## Finding the biaxial strain in the (001) plane at which ScGaN2 (C2/m) reaches the wanted density

For ScGaN2 (C2/m), the aim is to find the biaxial strain in the (001) plane at which the density becomes 5.34 g/cm³, within 0.01 g/cm³. This was done with PBE, using Quantum ESPRESSO 7.5. Keep in mind that we can run it at 0, +1, +2 and +3 %, and at no other setting.

Starting at 0 %, the result was 5.54 g/cm³.
The value so far is too high. Since stretching a crystal usually lowers its density, the next setting belongs on the side that corrects this, so I tried +1 %, which gives 5.47 g/cm³.
Drawing a straight line through the last two results puts the target at roughly +2.9 %. The closest setting I could use was +3 %, and it gave 5.35 g/cm³.
This result is close enough to 5.34 g/cm³, so no further runs are needed. The search took three runs in total.